**A scan over the share of Mg replaced by Be to reach a wanted lattice parameter b for MgGeP2 (I-42d)**

We want to find the share of Mg replaced by Be that brings the lattice parameter b of MgGeP2 (I-42d) to 7.7074 Å, give or take 0.0400 Å, using MACE-MPA-0 in MACE 0.3.16. Runs can be done at 0, 25, 50, 75 and 100 %, but not at any setting in between or beyond.

We start at 25 % and get 7.9795 Å. We are above the target, and with only one run we cannot say which way to go. Trying 50 % gives 7.7241 Å. That falls close enough to 7.7074 Å, and the search is done.